Of 13 crystals of three elements, one was sought with a density of 7.8 g/cm³, within 0.2 g/cm³. The density was calculated candidate by candidate, using MACE-MPA-0 in MACE 0.3.16. Before the runs, the mean atomic mass of all candidates was available, as follows.

| candidate | structure | mean atomic mass (u) |
|---|---|---|
| YAl3N4 | Cm | 28.2 |
| HfTeO4 | Cmmm | 61.7 |
| Mg3MnO4 | Pm-3m | 24.0 |
| Cr3FeO6 | R3 | 30.8 |
| TaNb3P4 | C2 | 72.9 |
| Mn2Co2N | Cmmm | 48.3 |
| MoAsP | Cmc2_1 | 67.3 |
| LiAg3O2 | Ibam | 60.4 |
| Pt5SiSb | P4/mmm | 160.7 |
| Si10GePb | Cm | 46.7 |
| FeSiGe | Fmmm | 52.2 |
| GaTlSe2 | I4/mcm | 108.0 |
| Li2AuBi | F-43m | 105.0 |

Earlier results for crystals of three elements showed that those with a higher mean atomic mass mostly had a higher density. This guided the choice of candidates.

1. The first crystal calculated was Mg3MnO4, with a result of 3.9 g/cm³.
2. Since the value was too low, the next candidate needed a higher mean atomic mass. MoAsP, at 67.3 u, was run and gave 7.2 g/cm³.
3. A straight line through the last two results put the target at a mean atomic mass of about 75.2 u. Of those left, TaNb3P4 came nearest (72.9 u) and gave 7.8 g/cm³.

Its result lay within the tolerance, so this was the crystal looked for. The search ended after three runs.